Which of the crystals that contain zirconium reaches the wanted minimum direct gap

Among 14 crystals that contain zirconium, which has a minimum direct gap of 1.630 eV, within 0.100 eV? To find out, we calculated the minimum direct gap of one candidate at a time with PBEsol in Quantum ESPRESSO. The following table lists the volume per atom of each candidate, taken from earlier calculations.

```
candidate                  volume per atom (Å³)
LiZr2BiO6 (R3)                             13.0
ZrNiSn (half-Heusler)                      18.6
BaSrZr2O6 (Imm2)                           14.2
ZrTiSn2O6 (Fm-3m)                          12.9
ZrTiO4 (I4_1md)                            11.5
Zr3HfO8 (Amm2)                             11.0
Sr2ZrSnO6 (I4/m)                           13.5
Zr3HfO8 (C2/m)                             12.6
MgZrO3 (Pnma)                              11.4
Cs2ZrI3Cl3 (R3m)                           38.3
ZrSnO4 (Cmmm)                              12.5
Zr3HfO8 (Pmmm)                             10.8
PbZrO3 (cubic perovskite)                  14.2
ZrPb4O6 (R-3c)                             16.2
```

The choice is guided by earlier results for crystals that contain zirconium: those with a larger volume per atom mostly have a smaller minimum direct gap.

1. A first calculation for Zr3HfO8 (Amm2) gives 4.199 eV.
2. Since the result is too high, we moved to a larger volume per atom and calculated ZrNiSn (18.6 Å³), obtaining 0.885 eV.
3. From the last two results, a straight line suggests a volume per atom of about 16.9 Å³. The nearest candidate still available is ZrPb4O6, with 16.2 Å³, and its result is 1.572 eV.

The search is complete: this is the crystal being looked for.